Screen of crystals of space group P4/mmm that contain rhodium by maximum zone-centre phonon frequency without LO shift

Using MACE-MPA-0 in MACE, the maximum zone-centre phonon frequency without LO shift is calculated candidate by candidate until one of the 11 crystals of space group P4/mmm that contain rhodium comes within 7.0 cm⁻¹ of 176.0 cm⁻¹. Each candidate's mean nearest-neighbour distance comes from earlier calculations and is shown in the following table.

| candidate | mean nearest-neighbour distance (Å) |
|---|---|
| TiAl2Rh | 2.74 |
| AgRh3 | 2.69 |
| Y2ZnRh | 3.01 |
| Al6Ni5Rh | 2.51 |
| Al4CuRh | 2.53 |
| Ti2CuRh | 2.67 |
| Al2PtRh | 2.63 |
| TaAl5Rh4 | 2.61 |
| Al2CuRh3 | 2.56 |
| Pt7Rh | 2.74 |
| TiAlRh2 | 2.64 |

Among crystals of space group P4/mmm that contain rhodium, a larger mean nearest-neighbour distance has mostly gone with a lower maximum zone-centre phonon frequency without LO shift in earlier results, and the search uses this as a guide. For Y2ZnRh, the first candidate, the result is 149.2 cm⁻¹. The result falls short of the target. Moving to a smaller mean nearest-neighbour distance, the next candidate is Pt7Rh (2.74 Å), which gives 178.8 cm⁻¹. This crystal is the one that was looked for, found after two runs.